### Choosing the biaxial strain in the (0001) plane for La2SO2 (P-3m1) to reach a set density

The target is a density of 5.705 g/cm³ for La2SO2 (P-3m1), to within 0.007 g/cm³. Runs with PBE in VASP 6.6.1 at different values of the biaxial strain in the (0001) plane are used to locate it. We were able to run the calculations at -0.75, 0, +0.75 and +1.5 %, and at no other settings.

We begin at +1.5 %, which yields 5.608 g/cm³. Because stretching a crystal usually lowers its density, a result that is too low tells us which side of the range to try next. We therefore choose +0.75 % and obtain 5.655 g/cm³.

Drawing a straight line through the two most recent points gives roughly -0.05 % for the target. The closest setting we can use is 0 %, and it yields 5.703 g/cm³. Since this matches the target of 5.705 g/cm³ within the tolerance, no further runs are needed.